At what biaxial strain in the (0001) plane does the lattice thermal conductivity at 300 K of B6P (R-3m) reach 199.89 W/(m K), within 3.00 W/(m K)? We answer this with PET-OMat-S calculations in UPET. We can carry out calculations at -1.2, 0, +1.2 and +2.4 %, and at no other settings.

We started at 0 %, which gives 181.40 W/(m K). That is too low, and one run does not show which way to go, so we tried +2.4 % next, which gives 140.22 W/(m K). A straight line through the last two runs reaches the target at about -1.1 %. The nearest available setting is -1.2 %, which gives 199.37 W/(m K). That is within the tolerance of the target, so the search stops here.

Every run mentioned above appears in the table that follows, listed in order of calculation.

| strain (%) | lattice thermal conductivity at 300 K (W/(m K)) |
|---|---|
| 0 | 181.40 |
| 2.4 | 140.22 |
| -1.2 | 199.37 |